# Screening crystals that contain aluminium to match a target minimum direct gap

Which of 15 crystals that contain aluminium had a minimum direct gap of 1.50 eV, within 0.10 eV? To find out, we calculated the minimum direct gap of one candidate at a time, using LDA in VASP 6.6.1. For each candidate, the mean nearest-neighbour distance was available from earlier calculations, and we gathered these values into the table below.

| candidate | structure | mean nearest-neighbour distance (Å) |
|---|---|---|
| TaAlGe2O6 | Fm-3m | 2.03 |
| AlInAsP | Pm | 2.43 |
| Sc3AlO6 | R-3 | 1.97 |
| Al2In2SbAs3 | Pm | 2.52 |
| AlB2N3 | P3m1 | 1.60 |
| AlGaAsP | Pm | 2.37 |
| Al2InBP4 | R3m | 2.23 |
| InAlN2 | I-42d | 1.95 |
| Al2GaAs3 | I-4m2 | 2.44 |
| ScAlN2 | P-6m2 | 2.02 |
| La2AlGaS6 | C2/m | 2.46 |
| AlB3PN3 | Pmm2 | 1.54 |
| Al2GaAsP2 | Imm2 | 2.36 |
| Al2Te3 | Cc | 2.58 |
| Al3InN4 | Pmm2 | 1.91 |

Our choice was guided by earlier results for crystals that contain aluminium. In those, a larger mean nearest-neighbour distance had mostly come with a smaller minimum direct gap.

We began with AlGaAsP and obtained a minimum direct gap of 1.30 eV.

The last value was too low, so we looked for a smaller mean nearest-neighbour distance. With 2.36 Å, Al2GaAsP2 fit, and it gave 1.44 eV.

Its result fell within the tolerance of the target, and we ended the search after two runs.